The minimum optical phonon frequency of crystals that contain aluminium and the choice of a candidate

The search is for a crystal among 10 crystals that contain aluminium whose minimum optical phonon frequency is 51.3 cm⁻¹, within 4.0 cm⁻¹. Candidates are calculated one at a time with PET-OMAD-S in UPET.

For each candidate the volume per atom is already known from earlier work of this kind and appears in the table that follows.

| candidate | structure | volume per atom (Å³) |
|---|---|---|
| AlRh2W | P4/mmm | 13.775 |
| Al2InAs3 | Imm2 | 24.506 |
| Al2CdPd | Heusler | 16.127 |
| Al2GaSb2N | Imm2 | 21.364 |
| LiAl2Cu | Heusler | 13.363 |
| NbAl6W | P4/mmm | 15.214 |
| SrAl2Ga2 | Imm2 | 20.941 |
| HfNbAlC | P-3m1 | 15.293 |
| AlGa3B2N6 | Cm | 9.319 |
| Al3W2 | Fmmm | 15.226 |

For crystals that contain aluminium, previous results indicate that the minimum optical phonon frequency is mostly lower where the volume per atom is larger. The search uses this to select candidates.

For AlRh2W, the first candidate, the calculated minimum optical phonon frequency is 131.1 cm⁻¹.

This is too high, so a crystal with a larger volume per atom comes next: SrAl2Ga2, with a volume per atom of 20.941 Å³. It gives 25.0 cm⁻¹.

The result is too low. The next candidate therefore has a smaller volume per atom: HfNbAlC, at 15.293 Å³, which gives 65.2 cm⁻¹.

A linear estimate from the last two results places the target near a volume per atom of 17.246 Å³. The closest remaining candidate is Al2CdPd, at 16.127 Å³, which yields 42.4 cm⁻¹.

Across four runs, the search narrowed the volume per atom of the wanted crystal to the interval from 15.293 Å³ to 16.127 Å³, as the results and the guiding rule require. The candidate list holds no untried crystal in that interval, and the search ends without a result. The closest value obtained was that of Al2CdPd, 42.4 cm⁻¹.